Our question: at what biaxial strain in the (0001) plane does the density of FeIr3Sn4 (R3) reach 13.08 g/cm³, within 0.01 g/cm³? We answer it with MACE-MPA-0 calculations in MACE 0.3.16. Runs are possible at 0, +0.8, +1.6 and +2.4 %, and at no other setting.

Our starting point is +1.6 %. There the value is 13.15 g/cm³. So far the value is too high. Since stretching a crystal usually lowers its density, the search moves to +2.4 %. That run gives 13.08 g/cm³. This is close enough to the target of 13.08 g/cm³. We stop here.